Progress on matching a set bulk modulus among crystals that contain magnesium

Which of 10 crystals that contain magnesium has a bulk modulus of 96.2 GPa, within 0.8 GPa? To answer this, we calculated the bulk modulus of the candidates one at a time, with PBEsol in VASP. As a starting point, the formation energy of each candidate, obtained in earlier calculations, is given in the table below.

```
candidate,formation energy (eV/atom)
Li2MgPb (P6_3/mmc),-0.252
Mg4ZrGeO8 (I-4),-2.637
Mg3Zn2CdTe6 (P3m1),-0.585
MgCdS2 (P3m1),-1.018
CaMg2CdSe4 (Cm),-1.156
Mg3SeS2 (Imm2),-1.343
MgZn3Te2Se2 (P3m1),-0.587
MgZn3Se4 (I-42m),-0.793
MgZnCdTe3 (P6_3mc),-0.511
Ba2Mg4Sb3As (Cm),-0.813
```

Since earlier work on crystals that contain magnesium found that a higher formation energy usually accompanies a lower bulk modulus, the candidates were chosen with this in mind. The search opened with CaMg2CdSe4, which gave 43.0 GPa. As that fell short of the target, Mg4ZrGeO8 followed, a crystal with a lower formation energy (-2.637 eV/atom), and it gave 95.9 GPa. That matches the target of 96.2 GPa, and the search was complete.